Which of 12 films that contain magnesium has an ionisation energy of 5.706 eV, within 0.070 eV? We calculate the ionisation energy one candidate at a time with PBE in CP2K 2026.2.

Here is the band gap of each candidate, taken from earlier calculations.

| candidate | crystal structure | film | band gap (eV) |
|---|---|---|---|
| MgZnO2(11-20) | P3m1 | 8.2 Å | 2.101 |
| Mg2Zn2HF7(100) | – | 13 Å, H at the surface | 2.274 |
| MgSnAs2(11-20) | R3m | 8.6 Å | 0.588 |
| MgHf2IN3(110) | P4/mmm | 6.7 Å | 0.329 |
| MgZnF4(100) | – | 13 Å, F at the surface | 4.314 |
| Mg2Zn3SnSe3S3(10-10) | P31m | 18.1 Å | 1.312 |
| MgZn3O4(010) | Cm | 6.6 Å | 1.789 |
| Sr2MgWO6(100) | I4/m | 11.3 Å | 2.068 |
| Li2MgGe2Sn(11-20) | R3m | 4.5 Å | 0.420 |
| Mg5ZnO6(10-10) | P31m | 9.9 Å | 2.751 |
| Mg2Zn3O5(100) | C2/m | 10.2 Å | 1.189 |
| Mg2PCl(11-20) | P3m1 | 9.9 Å | 1.459 |

We use a trend from earlier results for films that contain magnesium: where the band gap is larger, the ionisation energy is mostly higher.

The first candidate is Sr2MgWO6(100). Its ionisation energy comes out as 5.423 eV. Too low. Next is Mg2Zn2HF7(100), whose band gap is larger, at 2.274 eV. The result is 6.241 eV. Since the result is too high, the next candidate has a smaller band gap: MgZnO2(11-20), at 2.101 eV, giving 5.748 eV. This is the crystal we wanted. We stop here.